Which thickness of a film with (110) faces puts the mean nearest-neighbour distance of CdS (zinc blende) at 2.4970 Å, allowing 0.0020 Å either way? Runs with PET-MAD-S 1.6+D3(BJ) in UPET 0.3.1 provide the answer. The calculations could be run only at 4.2, 8.4, 12.6 and 16.8 Å.

We start at 4.2 Å. The result is 2.4542 Å. The first run sat at one end of the range of settings, and its result came out too low. That leaves settings on one side only. The next run, at 8.4 Å, gives 2.4750 Å.

The last step went the right way, but not far enough. The next run goes further, to 16.8 Å, and gives 2.4974 Å. The value falls within the tolerance. With three runs, the search is complete.